To find a volume per atom of 24.054 Å³ within 0.400 Å³ among 13 crystals that contain arsenic, the candidates are calculated one by one with r2SCAN in the unnamed plane-wave code.

Each candidate's mean atomic mass is known in advance and appears in the following table.

| candidate | mean atomic mass (u) |
|---|---|
| AlGa6InSb6As2 (Imm2) | 90.0 |
| Y4ScAs5 (I4/m) | 77.5 |
| In2AsP (R3m) | 83.9 |
| NaZnAs (P4/nmm) | 54.4 |
| AlGaSbAs (Cm) | 73.3 |
| AlB5As2P4 (Cm) | 29.6 |
| Sc2AlGa3As6 (P31m) | 64.6 |
| AlIn5As6 (Cm) | 87.6 |
| Ga3InSbAs3 (Cm) | 83.8 |
| Sr2Zn3As2O2 (I4/mmm) | 61.5 |
| Ca3HfAs2C (P-6m2) | 65.8 |
| Ga2In5As7 (R3m) | 88.4 |
| Al2GaAsP2 (Imm2) | 43.4 |

For crystals that contain arsenic, earlier results indicate that the mean atomic mass and the volume per atom mostly rise together: a higher mean atomic mass tends to accompany a larger volume per atom. The choice of candidates follows this.

The search starts with AlGaSbAs, whose volume per atom comes out as 25.850 Å³. To bring the value down, the next candidate is Ca3HfAs2C, with a lower mean atomic mass of 65.8 u. Its result is 24.146 Å³. This is the crystal that was looked for, and the search ends.